## Picking a crystal from crystals of space group P2_1/c by its formation energy

The question is which of 8 crystals of space group P2_1/c has a formation energy of −2.746 eV/atom, within 0.100 eV/atom. I calculated candidates one at a time using r2SCAN in VASP 6.6.1.

The mean nearest-neighbour distance of each candidate is already known from earlier calculations, and I list it in the table below.

| candidate | mean nearest-neighbour distance (Å) |
|---|---|
| ZnP2 | 2.2381 |
| ZrS2 | 2.5469 |
| PdBi | 2.8650 |
| HgP2 | 2.2975 |
| HfGeO4 | 1.9176 |
| RbBS3 | 2.2125 |
| Ca2TaBiO6 | 2.1095 |
| CdP2 | 2.3064 |

Earlier results for crystals of space group P2_1/c show that those with a larger mean nearest-neighbour distance mostly have a higher formation energy. I used this to guide the choice.

The first candidate is ZnP2, and its formation energy comes out as −0.327 eV/atom. Since the result is above the target, I picked HfGeO4, with a smaller mean nearest-neighbour distance of 1.9176 Å. Its result is −2.805 eV/atom. That matches the target of −2.746 eV/atom within the tolerance, so this crystal is the one, found after two runs.